For AlN (zinc blende), we look for the share of Al replaced by Ga that brings the maximum zone-centre vibration frequency to 726.0 cm⁻¹, to within 0.8 cm⁻¹, using r2SCAN calculations in the unnamed plane-wave code. Runs can be done only at 0, 25, 50, 75 and 100 %, and at no other settings.

We start at 25 %, which gives 723.9 cm⁻¹. The value is too low so far. One run is not enough to tell which direction helps, so we try 50 % next, which gives 720.4 cm⁻¹. By a linear estimate from the last two points, the target sits at about 10 %. The run at 0 %, the closest available, gives 727.7 cm⁻¹. Between 0 % and 25 %, two adjacent settings, the result passes 726.0 cm⁻¹, yet neither one lands within tolerance. The nearest is 0 %, giving 727.7 cm⁻¹. A linear estimate places the crossing near 11 %.